### Screening crystals of space group P-3m1 that contain lead for a target elastic constant C12

This memo covers a search through 15 crystals of space group P-3m1 that contain lead for an elastic constant C12 of 84.98 GPa, with a tolerance of 3.00 GPa. I run PET-OMat-S calculations in UPET on one candidate at a time.

The candidates and their formation energies, taken from earlier calculations, are listed below.

| candidate | formation energy (eV/atom) |
|---|---|
| CdPb2Te2Se | -0.4184 |
| Pb6SeS5 | -0.5539 |
| Ga2PbH2 | 0.2091 |
| HgPb2Se3 | -0.1693 |
| MgPb2S3 | -0.7933 |
| ZnPb2SeS2 | -0.4651 |
| Ta4V6SiPb | -0.0809 |
| BaPb2S3 | -1.0492 |
| ZnPb2TeSe2 | -0.4011 |
| SnPb2Te2Se | -0.4224 |
| TlIr2Pb2 | 0.3537 |
| MnCo2RuPb2 | 0.3771 |
| ZnPb2Te2Se | -0.3713 |
| MgPb2SeS2 | -0.7781 |
| HgPb2Te3 | -0.2528 |

Earlier results for crystals of space group P-3m1 that contain lead show that those with a higher formation energy mostly have a higher elastic constant C12. I used this to guide the choice. For BaPb2S3, the first candidate, I get 26.66 GPa. The value lies below the target, which points to a higher formation energy. The next candidate is HgPb2Te3, with -0.2528 eV/atom, and it yields 45.09 GPa. That is too low, so the next candidate should have a higher formation energy. I chose TlIr2Pb2, whose formation energy is 0.3537 eV/atom. It gives 86.75 GPa. That matches the target of 84.98 GPa, and the search ends after three runs.